### Finding the biaxial strain in the (010) plane that gives Si2GeN4 (Pm) a chosen minimum direct gap

The aim here is to find the biaxial strain in the (010) plane at which the minimum direct gap of Si2GeN4 (Pm) reaches 5.833 eV, to within 0.020 eV. This was done with calculations using GLLB-SC in GPAW 26.7.0. All structures had first been relaxed with PBE, and these relaxed structures were then used for the calculations. In practice, runs were possible at the following settings and no others: -2.25, -1.5, -0.75 and 0 %.

The first run, at 0 %, gives 5.527 eV. The first run used the setting at one end of the available range, and the value it gave was too low. This meant that only the settings on one side of it were left to try, so the next run used -0.75 %, which gave 5.697 eV. A linear estimate from the last two runs puts the target at roughly -1.35 %, so the next run was at -1.5 %, the closest setting available. It gives 5.832 eV. As this falls within the tolerance, no further runs were needed.